Calculations with PBE (VASP) were used to establish which biaxial strain in the (001) plane brings the in-plane stress of In2HgSe4 (I-4) to 0.22 GPa, with a tolerance of 0.05 GPa. Runs are restricted to -1.5, -0.75, +0.75 and +1.5 %.

The search begins at −0.75 %, where the result is −0.24 GPa. So far the result is too low, and more stretching needs more tensile stress. The search therefore moves to +1.5 %, where the value is 0.44 GPa. From a straight line through the two most recent results, the target should be met at roughly +0.77 %. At +0.75 %, the nearest available setting, the result is 0.23 GPa. Since this is within the tolerance, no further runs are needed, and the search is complete after three runs.